The target is a band gap of 0.850 eV, within 0.200 eV, and the candidates are 11 crystals of two elements. Calculations with PBEsol+U in Quantum ESPRESSO are run for one of them at a time.

The table below gives the mean nearest-neighbour distance of the candidates, as found in earlier calculations.

| candidate | mean nearest-neighbour distance (Å) |
|---|---|
| CO2 (Fd-3m) | 1.365 |
| ZrO2 (P4_2/nmc) | 2.074 |
| HfO2 (P4_2/nmc) | 2.067 |
| MgO (zinc blende) | 1.981 |
| SiO2 (P4_12_12) | 1.620 |
| HgS (zinc blende) | 2.548 |
| CdO (zinc blende) | 2.194 |
| MgS (zinc blende) | 2.446 |
| ZnO (rock salt) | 2.136 |
| HfO2 (I4_1/amd) | 2.056 |
| CdS (zinc blende) | 2.526 |

In earlier results for crystals of two elements, the mean nearest-neighbour distance and the band gap mostly move in opposite directions: a larger mean nearest-neighbour distance tends to come with a smaller band gap. This informs which candidate we take.

The search begins with HfO2 (P4_2/nmc), whose band gap turns out to be 4.637 eV.

The result exceeds the target. Next comes HgS, with a larger mean nearest-neighbour distance of 2.548 Å, and it gives 0.000 eV.

Treating the last two results as lying on a straight line, we expect the target near a mean nearest-neighbour distance of 2.460 Å. We take MgS, whose mean nearest-neighbour distance of 2.446 Å is closest, and get 3.329 eV.

From a linear estimate based on the last two results, the target lies at a mean nearest-neighbour distance of about 2.522 Å. The nearest remaining candidate, CdS with 2.526 Å, gives 0.971 eV.

This is the crystal we were looking for, and the search ends here.